At what thickness of a film with (001) faces does the mean nearest-neighbour distance of NiB (Cmcm) come to 1.927 Å, within 0.001 Å? Calculations with PBEsol in VASP 6.6.1 answer this. The available settings are limited to 5.9, 7.4, 8.9 and 10.4 Å.

Our first try is at 7.4 Å, which gives 1.925 Å.

Too low so far. To see which way the value moves, we make a second run at 8.9 Å, which gives 1.927 Å. The result falls within the tolerance, so the search is finished after two runs.